At which biaxial strain in the (0001) plane does the band gap of Zn3GeO4 (R3m) reach 0.540 eV, within 0.006 eV? We answer this with calculations using r2SCAN+rVV10 in VASP 6.6.1. Runs are available at 0, +0.5, +1 and +1.5 % and at no other settings.

Starting at 0 %, the calculation returns 0.632 eV. The value from the first run, made at the end of the range, is too high. The remaining settings all lie on one side, so +1 % comes next. It yields 0.542 eV. That result is close enough to 0.540 eV, and we can stop.